**Selecting a crystal from the crystals that contain silicon by its minimum direct gap**

Calculations with VASP 6.6.1 at the LAK level were carried out candidate by candidate to find which of 11 crystals that contain silicon has a minimum direct gap of 1.186 eV within 0.200 eV.

Table entries below give the mean nearest-neighbour distance of each candidate as known from earlier calculations.

```
candidate         mean nearest-neighbour distance (Å)
SiGeO4 (P2_1)                                   1.634
Si3SnO8 (C2/m)                                  1.807
Si5Ge3 (Amm2)                                   2.398
HfTi2SiC4 (P3m1)                                2.001
HfSiO4 (R-3m)                                   1.936
OsSi (P2_13)                                    2.373
Sc2Si2O7 (C2/m)                                 1.711
Si3GeC4 (P3m1)                                  1.900
SnSiO4 (P2)                                     1.713
SiC7 (P-43m)                                    1.637
SiO2 (P6_422)                                   1.606
```

Among crystals that contain silicon, a larger mean nearest-neighbour distance has mostly gone with a smaller minimum direct gap in earlier results, and the choice of candidates is guided by this.

We began with Si3SnO8, whose minimum direct gap comes out as 4.496 eV. With the result above the target, we turned to OsSi, whose mean nearest-neighbour distance of 2.373 Å is larger, and found 0.798 eV. Being too low, this led us to a candidate with a smaller mean nearest-neighbour distance, namely HfTi2SiC4 (2.001 Å), for which the calculation gives 1.359 eV. The search therefore ends with this crystal, which is the one that was sought.